# Target electron affinity in sheets that contain selenium: candidate search

10 sheets that contain selenium are candidates. Goal: electron affinity 4.38 eV within 0.04 eV. The electron affinity of each is computed in turn with PBE+D3(BJ) in the unnamed code. Mean nearest-neighbour distance from earlier calculations, by candidate:

| candidate | form | mean nearest-neighbour distance (Å) |
|---|---|---|
| Ga2SeS | single layer | 2.3793 |
| Hf3TiSe8 | single layer | 2.6259 |
| Ga3SeS2 | 3 layers | 2.3679 |
| WMoSe2S2 | 2 layers | 2.4429 |
| Nb2SeS3Br4 | 3 layers | 2.4289 |
| AgBiP2Se6 | 2 layers | 2.3376 |
| In2SeS | single layer | 2.5695 |
| Sb2Te2Se | 3 layers | 2.9831 |
| MgSbSe3 | 3 layers | 2.5610 |
| ZnCd3Se4 | single layer | 2.6307 |

For sheets that contain selenium, earlier results indicate that mean nearest-neighbour distances and electron affinities mostly rise together. Candidates are chosen accordingly.

Ga2SeS is calculated first: 3.79 eV.

Below target. ZnCd3Se4, whose mean nearest-neighbour distance is larger at 2.6307 Å, gives 4.04 eV.

The last two results, joined by a straight line, place the target near a mean nearest-neighbour distance of 2.9726 Å. Sb2Te2Se, with 2.9831 Å, is closest of those left. Result: 4.38 eV.

This crystal matches the target of 4.38 eV. The search ends after three runs.